### Required biaxial strain in the (010) plane for a target density in Ba2TaBiO6 (C2/m)

The density of Ba2TaBiO6 (C2/m) depends on the biaxial strain in the (010) plane. Target: 7.862 g/cm³, tolerance 0.030 g/cm³. Each run is a PBEsol calculation in VASP 6.6.1. Results can be obtained only for -3, -1.5, 0, +1.5 and +3 %.

Run 1 at 0 % gives 8.130 g/cm³. The value so far is too high. Since stretching a crystal usually lowers its density, the next setting is +1.5 %. It gives 7.994 g/cm³. The last two points, joined by a straight line, hit the target near +3.0 %. Next run: +3 %. Result: 7.857 g/cm³. Result accepted: +3 %, with 7.857 g/cm³. Total: three runs.